### Search among crystals that contain gallium for a given density of states near the Fermi level

Which of 8 crystals that contain gallium has a density of states near the Fermi level of 0.361 states/eV per atom, within 0.010 states/eV per atom? The density of states near the Fermi level is calculated with rSCAN in GPAW 26.7.0, one candidate at a time.

The mean atomic mass of the candidates, known in advance, is listed below.

```
candidate	structure	mean atomic mass (u)
Ga2Pt	antifluorite	111.51
GaGe	zinc blende	71.18
LuGa5Co	P4/mmm	83.22
AlGa	R-3m	48.35
GaPd	CsCl type	88.07
Sc6Ga2O	Fm-3m	47.24
Ta3Ga2	P4/mbm	136.46
ZrGa5Co	P4/mmm	71.25
```

Earlier results for crystals that contain gallium show that those with a higher mean atomic mass mostly have a lower density of states near the Fermi level. This guides the choice among the candidates.

First comes Ta3Ga2. Its density of states near the Fermi level is 0.300 states/eV per atom. Since the value lies below the target, Ga2Pt is chosen next for its lower mean atomic mass of 111.51 u. It yields 0.354 states/eV per atom. The result lies within the tolerance, so this crystal is the one sought. The search took two runs.